Among 13 crystals of space group I-42m, the aim is to find one whose band gap is 1.3 eV, within 0.1 eV. Each candidate is calculated in turn with r2SCAN using the unnamed code. The table below lists the mean nearest-neighbour distance of every candidate, taken from earlier calculations.

| candidate | mean nearest-neighbour distance (Å) |
|---|---|
| CdAu2SiTe4 | 2.64 |
| CdAg2SiTe4 | 2.64 |
| ZrSn3O8 | 2.01 |
| Mg2ZnCdSe4 | 2.51 |
| Al4GeSb2Te | 2.55 |
| Be3CoO4 | 1.69 |
| Zn2GaCuTe4 | 2.60 |
| Mg2GaAgSe4 | 2.49 |
| FeCu2GeSe4 | 2.40 |
| CdCu2SiTe4 | 2.60 |
| AlCu2AgTe4 | 2.59 |
| ZnAu2SnTe4 | 2.71 |
| CdAu2GeTe4 | 2.70 |

For crystals of space group I-42m, earlier results suggest that the band gap is mostly smaller where the mean nearest-neighbour distance is larger. The choice of candidates follows this trend.

The first candidate is CdAg2SiTe4, with a band gap of 0.6 eV. Since the value is too low, the search turns to a smaller mean nearest-neighbour distance, choosing Mg2GaAgSe4 (2.49 Å). It gives 2.0 eV. That is too high, so a crystal with a larger mean nearest-neighbour distance comes next: Zn2GaCuTe4, whose mean nearest-neighbour distance is 2.60 Å. It gives 1.1 eV. On a straight line through the two latest results, the target corresponds to a mean nearest-neighbour distance near 2.58 Å. Next is AlCu2AgTe4, the closest of those left at 2.59 Å. It gives 0.0 eV. Contrary to the rule of thumb, AlCu2AgTe4 took the value further from the target. The mean nearest-neighbour distance is evidently not the only factor, and the search goes on. Since the value is too low, the search turns to a smaller mean nearest-neighbour distance, choosing Mg2ZnCdSe4 (2.51 Å). It gives 2.2 eV. Joining the last two results with a straight line points to a mean nearest-neighbour distance of roughly 2.54 Å. Of those left, Al4GeSb2Te, at 2.55 Å, is nearest. It gives 1.3 eV. That matches the target of 1.3 eV, and the search stops with this crystal.